Using the unnamed code with PBEsol, we look for the share of Ga replaced by Al at which the lattice parameter c of GaInN2 (P3m1) comes to 5.475 Å, to within 0.003 Å. Sampling is restricted to 0, 33.3, 66.7 and 100 %, with nothing in between.

Starting at 100 % yields 5.447 Å.

Too low: that was the outcome of the first run, made at the end of the available range. With the search now confined to one side, 33.3 % is tried next and gives 5.481 Å.

The target lies between the results at 33.3 % and 100 %, so 66.7 % is next. It gives 5.464 Å.

No setting meets the tolerance. The neighbouring settings 33.3 % and 66.7 % bracket the target of 5.475 Å, but neither result lies close enough. Closest is 33.3 %, at 5.481 Å. A straight line between the two results reaches the target at about 45 %.